### Biaxial strain in the (100) plane as a route to a target mean nearest-neighbour distance in ZrHfCo6B (P4mm)

The question here is the biaxial strain in the (100) plane at which ZrHfCo6B (P4mm) attains a mean nearest-neighbour distance of 2.193 Å, within 0.003 Å, and it is answered by calculations with PET-OMat-S in UPET 0.3.1. Runs could be performed at -3.6, -2.4, -1.2 and 0 % and at no other settings.

The first run, at 0 %, gives 2.228 Å. Here the value was too high, and stretching a crystal usually moves its atoms apart. The next setting chosen on that basis was −2.4 %, giving 2.192 Å. That result is within the tolerance, and no further runs were needed.